### Screening of crystals of the NiAs type for a target density

A density of 5.828 g/cm³, within 0.300 g/cm³, is the target for a search among 12 crystals of the NiAs type. The calculations use OFR2 in VASP, one candidate after another. Known values of the mean atomic mass for all candidates:

\begin{tabular}{lr}
\hline
candidate & mean atomic mass (u) \\
\hline
TiTe & 87.7 \\
TiS & 40.0 \\
HfTe & 153.0 \\
ZrTe & 109.4 \\
NiSn & 88.7 \\
ZnTe & 96.5 \\
TiGe & 60.2 \\
AlAs & 51.0 \\
AuSn & 157.8 \\
BeTe & 68.3 \\
NbS & 62.5 \\
HfS & 105.3 \\
\hline
\end{tabular}

Earlier results for crystals of the NiAs type show that those with a higher mean atomic mass mostly have a higher density. This guides the choice among the candidates.

1. The first candidate is ZrTe, with a density of 7.721 g/cm³.
2. This is too high, so the next candidate has a lower mean atomic mass: TiTe, at 87.7 u. It gives 7.000 g/cm³.
3. A straight line through the two latest results gives about 52.4 u for the mean atomic mass. The nearest candidate left, AlAs at 51.0 u, gives 4.698 g/cm³.
4. A linear estimate from the last two results points to a mean atomic mass of about 69.0 u. The closest remaining candidate is BeTe, at 68.3 u, which gives 5.948 g/cm³.

This crystal meets the target of 5.828 g/cm³ within the tolerance and is the one that was looked for.